Which of 10 crystals of space group P-3m1 that contain nitrogen has a minimum direct gap of 2.7 eV, within 0.1 eV? I calculate the minimum direct gap with PBE in FLEUR, one candidate at a time.

For all candidates, the mean atomic mass is known in advance:

| candidate | mean atomic mass (u) |
|---|---|
| Ga2InN3 | 49.38 |
| AlIn2N3 | 49.77 |
| Li2SnN2 | 32.12 |
| Sc2InN3 | 41.13 |
| Al2GaN3 | 27.62 |
| MgZn2N2 | 36.62 |
| Sc2GaN3 | 33.61 |
| Sc2AlN3 | 26.49 |
| YAl2N3 | 30.82 |
| YGa2N3 | 45.06 |

Among crystals of space group P-3m1 that contain nitrogen, those with a higher mean atomic mass have mostly shown a smaller minimum direct gap in earlier results. I relied on this when selecting candidates.

Starting with MgZn2N2, I obtain a minimum direct gap of 0.2 eV. To bring the value up, I pick Al2GaN3, with a lower mean atomic mass (27.62 u), and get 2.7 eV. With this result, the search is complete. This is the crystal I was after.